We look for the biaxial strain in the (110) plane that brings the volume per atom of NdCd (CsCl type) to 29.2 Å³, within 0.1 Å³, using SevenNet-l3i5 calculations in SevenNet. Only the settings -1, 0, +1 and +2 % are available for runs.

The first run, at 0 %, gives 28.9 Å³. The result so far is too low. As stretching a crystal usually gives it more volume, the search moves to +2 %, which yields 29.5 Å³.

A straight line through the last two runs reaches the target at about +1.0 %. The nearest available setting is +1 %, which gives 29.2 Å³. The result is close enough to 29.2 Å³, and the search is complete after three runs.